Searching crystals of three elements for a given Fermi velocity

Here the task is to find, among 10 crystals of three elements, a crystal whose Fermi velocity is 3.545 ×10⁵ m/s, with a tolerance of 0.090 ×10⁵ m/s. Each candidate is calculated separately with PBE, running VASP. The crystal structures had been relaxed beforehand with a different method, r2SCAN.

For every candidate the mean atomic mass is known in advance, as the following table shows.

```
candidate,structure,mean atomic mass (u)
W2SiC,R-3m,102
TiTaC,R3m,80
GaHgRe2,P4/mmm,161
TiNbC,R3m,51
In2AsN,R3m,80
Cd2TeSe,R-3m,108
TiVC,R3m,37
TiTaN2,P3m1,64
Hg2TeSe,R-3m,152
GaAuRe2,P4/mmm,160
```

Within crystals of three elements, earlier results point to a trend: the mean atomic mass and the Fermi velocity mostly increase together. I choose the next candidate with this in mind.

Starting with Hg2TeSe, I get 6.053 ×10⁵ m/s. The result is too high. The next candidate should have a lower mean atomic mass, so I take TiNbC, with 51 u, and obtain 3.224 ×10⁵ m/s. A straight line through the last two results puts the target at a mean atomic mass of about 62 u. Of the crystals left, TiTaN2 comes nearest, at 64 u, and it gives 2.719 ×10⁵ m/s. The rule of thumb does not hold for TiTaN2, whose result moved away from the target. Evidently the mean atomic mass is not everything. The search goes on. Since the value lies below the target, I choose a crystal with a higher mean atomic mass. This is W2SiC (102 u), which gives 4.988 ×10⁵ m/s. Too high, then. I move to TiTaC, whose mean atomic mass is lower at 80 u, and get 3.556 ×10⁵ m/s. That is within the tolerance, so this is the crystal I was looking for.